# Selection from crystals of three elements by Young's modulus

Among 9 crystals of three elements, the aim is a Young's modulus of 17 GPa (tolerance 1 GPa). Candidates are calculated one by one using WC in SIESTA 5.4.2.

Below, each candidate is given with its mean nearest-neighbour distance from prior calculations.

```
candidate         mean nearest-neighbour distance (Å)
CuPtSn2 (P-3m1)                                 2.671
LaSc3B (Pm-3m)                                  2.603
NaYS2 (R-3m)                                    2.773
Y2AuO4 (I4/mmm)                                 2.178
RbYS2 (R-3m)                                    2.883
In2BrCl (R-3m)                                  3.168
KYS2 (R-3m)                                     2.845
AlGa2Sb3 (I-4m2)                                2.666
LiYS2 (R-3m)                                    2.702
```

Guided by earlier results for crystals of three elements, in which the Young's modulus is mostly lower where the mean nearest-neighbour distance is larger, the search proceeds accordingly.

1. The search begins with KYS2. Its calculated Young's modulus is 75 GPa.
2. This is too high, so a crystal with a larger mean nearest-neighbour distance follows: In2BrCl, with 3.168 Å. It gives 16 GPa.

With the target of 17 GPa met, this crystal is the one sought, found after two runs.